**Locating the biaxial strain in the (0001) plane at which TiTaWC3 (P3m1) attains a given volume per atom**

Using PBEsol in VASP, we determined the biaxial strain in the (0001) plane required for the volume per atom of TiTaWC3 (P3m1) to equal 10.19 Å³ within 0.01 Å³. Runs are available at -1.5, -1, -0.5 and 0 % and at no other settings.

The first calculation, at 0 %, gave 10.37 Å³. The next setting, -1 %, was selected on physical grounds: the value so far was too high, and stretching a crystal usually gives it more volume. This run gave 10.25 Å³. The last two results, joined by a straight line, point to about -1.50 %. A calculation at the nearest available setting, -1.5 %, gave 10.19 Å³. The result is within the tolerance, and no further runs were needed. In total the search took three runs.

A complete record of these runs, given in the order in which they were performed, appears in the table below.

| strain (%) | volume per atom (Å³) |
|---|---|
| 0 | 10.37 |
| -1 | 10.25 |
| -1.5 | 10.19 |